**Selecting a crystal by band gap from a set of crystals that contain cadmium**

In this exercise we search among 11 crystals that contain cadmium for one whose band gap is 1.02 eV within 0.10 eV. Each candidate is calculated in turn with LDA in VASP. We start from structures that had already been relaxed with PBE+D3(BJ). Each candidate is listed below together with its mean atomic mass, which is known beforehand.

```
candidate,mean atomic mass (u)
CdHgH3F (Amm2),56
CdSnO2 (P4/nmm),66
CdGeI4 (Pm),115
MgCdCl4 (P2/c),46
CaCdCl4 (C2/m),49
CdBiClO2 (P2_1/m),78
CdSnO2 (Imma),66
CdCl2 (R-3m),61
CdSnO2 (P4mm),66
CdPbTe2 (P-6m2),144
CdSe5 (Pmn2_1),85
```

Earlier results for crystals that contain cadmium show that mean atomic mass and band gap mostly move in opposite directions, so that a higher mean atomic mass tends to go with a smaller value of band gap. We use this to guide the choice among the candidates.

1. We start with CdSnO2 (P4mm), for which the calculation gives 0.42 eV.
2. The value lies below the target, so the next candidate should have a lower mean atomic mass. We take CdHgH3F, with 56 u, and obtain 0.94 eV.

With this result the search ends, since the crystal matches the target of 1.02 eV.